## Locating the target maximum zone-centre phonon frequency without LO shift in a screen of crystals of the WC type

We look for a crystal among 12 crystals of the WC type with a maximum zone-centre phonon frequency without LO shift of 238.02 cm⁻¹, to within 10.00 cm⁻¹. Each run covers one candidate, with PET-MAD-S 1.6 in UPET. Earlier calculations have already provided the bulk modulus of every candidate:

<table>
<tr><th>candidate</th><th>bulk modulus (GPa)</th></tr>
<tr><td>CrN</td><td>268</td></tr>
<tr><td>WP</td><td>253</td></tr>
<tr><td>VN</td><td>298</td></tr>
<tr><td>MoP</td><td>196</td></tr>
<tr><td>LuMg</td><td>41</td></tr>
<tr><td>TaC</td><td>221</td></tr>
<tr><td>CuIr</td><td>222</td></tr>
<tr><td>WN</td><td>350</td></tr>
<tr><td>TaN</td><td>261</td></tr>
<tr><td>AlAg</td><td>92</td></tr>
<tr><td>SrLa</td><td>16</td></tr>
<tr><td>MoN</td><td>261</td></tr>
</table>

For crystals of the WC type, earlier results link a higher bulk modulus mostly to a higher maximum zone-centre phonon frequency without LO shift. The next candidate is chosen accordingly.

Run 1, TaN: 501.92 cm⁻¹. Since the value is too high, we pick LuMg, whose bulk modulus is lower at 41 GPa. The result is 214.91 cm⁻¹. The last two results, joined by a straight line, point to a bulk modulus near 59 GPa. Among those left, AlAg at 92 GPa is closest, and it gives 235.67 cm⁻¹. With the target, 238.02 cm⁻¹, met, this is the crystal sought. The search ends after three runs.